For BaZrS3 (Pnma), find the share of Zr replaced by Hf at which the mean nearest-neighbour distance comes to 2.636 Å within 0.001 Å. Each run is a calculation with PBEsol in VASP 6.6.1. Runs can be done only at 0, 25, 50, 75 and 100 %.

To begin, 50 % is tried, giving 2.629 Å. Too low so far. A second run at 25 %, needed to see the direction, gives 2.636 Å. The search therefore ends here, after two runs, with a result close enough to 2.636 Å.